## A search among crystals that contain germanium for a chosen minimum direct gap

The question was which of 11 crystals that contain germanium has a minimum direct gap of 1.91 eV, within 0.10 eV. The minimum direct gap had to be calculated with WC in SIESTA for one candidate at a time. The calculations used crystal structures that had previously been relaxed with PBEsol.

The mean atomic mass is already known for every candidate and is listed below:

```
candidate              mean atomic mass (u)
Ge2Bi2Te4Se (Cm)                      128.1
Si3Ge3N8 (C2)                          29.6
HfGeO4 (P2/c)                          52.5
Si2GeSn3N8 (Imm2)                      42.6
ZrPtGe (half-Heusler)                 119.6
Al2SiGeO7 (Cm)                         24.2
BaGe3SnO9 (P-6c2)                      44.1
SiGeN2O (P2_1)                         28.9
Li8GeO6 (P6_3cm)                       14.9
Sc2SiGeO7 (Cm)                         27.5
Si4GeSn (Cm)                           50.6
```

For crystals that contain germanium, earlier results indicate that the minimum direct gap is mostly smaller where the mean atomic mass is higher. The choice of candidates followed this.

I began with Al2SiGeO7, whose minimum direct gap came out as 3.53 eV. Since this exceeds the target, I turned to a crystal with a higher mean atomic mass, namely HfGeO4 (52.5 u), and obtained 3.38 eV. The result being too high, the next candidate was ZrPtGe, which has a higher mean atomic mass (119.6 u). It gave 1.88 eV. This crystal is therefore the one sought, found after three runs.